# Which of the crystals with the spinel structure has the wanted maximum zone-centre phonon frequency without LO shift

Using r2SCAN in the unnamed plane-wave code, candidates among 11 crystals with the spinel structure are calculated one by one until one has a maximum zone-centre phonon frequency without LO shift within 10.00 cm⁻¹ of 628.79 cm⁻¹.

Known volumes per atom of the candidates, from earlier calculations, are listed below.

| candidate | volume per atom (Å³) |
|---|---|
| MgAl2O4 | 9.435 |
| Mg2SiO4 | 9.356 |
| Ga2CdO4 | 11.412 |
| Na2MoO4 | 13.312 |
| Cr2CdS4 | 19.423 |
| MgIn2O4 | 12.779 |
| MnIn2O4 | 13.154 |
| Mg2SnO4 | 11.248 |
| Sc2ZnO4 | 11.867 |
| Al2CoO4 | 9.459 |
| AlPt2O4 | 11.547 |

Among crystals with the spinel structure, a larger volume per atom has mostly gone with a lower maximum zone-centre phonon frequency without LO shift in earlier results, so the search uses this as a guide.

First comes MnIn2O4. Its maximum zone-centre phonon frequency without LO shift is 582.07 cm⁻¹.

To bring the value up, Sc2ZnO4 is taken next, since its volume per atom is smaller (11.867 Å³). The result is 633.56 cm⁻¹.

Since this result meets the target within the tolerance, this crystal is the answer.